## Search over share of Cl replaced by I for a prescribed mean nearest-neighbour distance of ZrHfP2Cl2 (single layer)

To identify the share of Cl replaced by I giving a mean nearest-neighbour distance of 2.574 Å (tolerance 0.006 Å) for ZrHfP2Cl2 (single layer), we performed PBEsol calculations in GPAW 26.7.0 at several settings. Runs are available at 0, 25, 50, 75 and 100 % and at no other settings.

A calculation at 75 % gives a value of 2.632 Å. The value is too high. A further run at 25 % was needed to determine the direction of the trend, and gives 2.574 Å. As this falls within the tolerance, the search stops, having taken two runs in total.